For GaInSeS (single layer), we want the biaxial strain in its plane at which its minimum direct gap equals 2.29 eV within 0.01 eV. Runs with WC in PySCF settle this. All structures used here had first been relaxed with r2SCAN. The settings available for the runs were -0.75, 0, +0.75 and +1.5 %, and no others.

The search begins at +0.75 %, with a result of 2.16 eV.

That is too low, and one run does not tell us which way to go, so a second run follows at -0.75 %. It gives 2.29 eV.

With this result inside the tolerance, we can stop the search.